# Determination of the pressure that gives SiO2 (I-42d) the required elastic constant C33

The aim is to find the pressure at which the elastic constant C33 of SiO2 (I-42d) reaches 91.32 GPa, within 3.00 GPa. This is determined by calculations with PBEsol in Quantum ESPRESSO. The set of admissible settings is restricted to 0, 2, 4 and 8 GPa.

A first calculation is carried out at 0 GPa. It gives 82.64 GPa. With the first run placed at the limit of the range and its value below the target, the choice of direction is fixed. The workflow proceeds to 4 GPa, for which the result is 99.73 GPa. The straight line through the two latest results crosses the target at about 2.0 GPa. Accordingly, the next run is made at 2 GPa, the closest available setting. It gives 89.46 GPa. The deviation from 91.32 GPa is within the tolerance. The search is therefore complete after three runs.